### Search over biaxial strain in the (0001) plane for a chosen maximum zone-centre phonon frequency without LO shift of SiGe (P-6m2)

I search for the biaxial strain in the (0001) plane that gives SiGe (P-6m2) a maximum zone-centre phonon frequency without LO shift of 465.86 cm⁻¹ (tolerance 0.50 cm⁻¹), calculating with r2SCAN in the unnamed code. The settings available to me are -1.6, -0.8, 0, +0.8 and +1.6 %, and no others.

Run 1, at 0 %, gives 470.69 cm⁻¹. The value is above the target, but one point is not enough to know which way to go. At −0.8 % I get 473.40 cm⁻¹. From a straight line through the last two runs the target should lie at about +1.43 %. At +1.6 %, the closest I can use, I get 465.73 cm⁻¹. The result matches the target of 465.86 cm⁻¹ closely enough, so I end the search.